Our aim was to locate the thickness of a film with (110) faces at which InSb (zinc blende) has a band gap of 0.767 eV, allowing a deviation of 0.040 eV, and we did this through a series of PBE calculations in GPAW. The calculations could only be carried out at 4.7, 9.4, 14.1 and 18.8 Å, so the answer has to be read from these settings.

The search opened with a run at 4.7 Å, which gave 1.105 eV. After the first run, made at an extreme of the range, came out too high, the direction of the search was fixed, and the following run at 14.1 Å produced 0.462 eV. Since the results at 4.7 Å and 14.1 Å bracket the target, the next run was placed at 9.4 Å, in between, and gave 0.780 eV. Since this is within the tolerance, the search was complete.